Target: a mean nearest-neighbour distance of 2.49 Å, within 0.02 Å. Candidates: 12 crystals that contain selenium. Method: SevenNet-l3i5 in SevenNet, one candidate per run.

Each candidate's mean atomic mass is known in advance and listed below.

```json
[
  {"candidate": "Li2VSe2 (Fmm2)", "mean atomic mass (u)": 44.55},
  {"candidate": "AgSbTeSe (I-4m2)", "mean atomic mass (u)": 109.05},
  {"candidate": "InSe (rock salt)", "mean atomic mass (u)": 96.90},
  {"candidate": "CsLuSeS (P2/m)", "mean atomic mass (u)": 104.73},
  {"candidate": "InAuSe2 (R-3m)", "mean atomic mass (u)": 117.43},
  {"candidate": "CsRbLu2Se4 (P-1)", "mean atomic mass (u)": 110.53},
  {"candidate": "MgZnHg2Se4 (Pmm2)", "mean atomic mass (u)": 100.84},
  {"candidate": "Nb2Ag2Se3O3 (R3)", "mean atomic mass (u)": 68.65},
  {"candidate": "ZnCu2GeTe2Se2 (P1)", "mean atomic mass (u)": 84.78},
  {"candidate": "Zn5Sn2SeS6 (R3m)", "mean atomic mass (u)": 59.69},
  {"candidate": "Sn8Te3Se3S2 (Pmm2)", "mean atomic mass (u)": 102.09},
  {"candidate": "Zn2SeS (P3m1)", "mean atomic mass (u)": 60.45}
]
```

In earlier results for crystals that contain selenium, those with a higher mean atomic mass mostly have a larger mean nearest-neighbour distance. The choice of candidate follows this trend.

First calculated is AgSbTeSe: 2.89 Å. Too high, so the search moves to a lower mean atomic mass and takes Nb2Ag2Se3O3 (68.65 u), which yields 2.26 Å. By a linear estimate from the last two results, the target lies near a mean atomic mass of 83.40 u. The closest candidate left is ZnCu2GeTe2Se2 (84.78 u), which yields 2.48 Å. With this result, the crystal sought is found after three runs.